Tuning the band gap of Ga3InO6 (Cm) by biaxial strain in the (010) plane

The target is a band gap of 1.816 eV for Ga3InO6 (Cm), with a tolerance of 0.010 eV. The setting varied is the biaxial strain in the (010) plane. Each run uses PBEsol in VASP. Calculations could be carried out at -1, 0, +1 and +2 % and at no other settings.

A first calculation at +1 % returns 1.727 eV.

This is too low. One run does not show which direction to go, so a second run is made at -1 %. It gives 1.910 eV.

By a linear estimate, the target lies at roughly 0.0 %. The run is made at 0 %, the nearest available setting. It returns 1.823 eV.

This is close enough to the target value of 1.816 eV. The search therefore ends.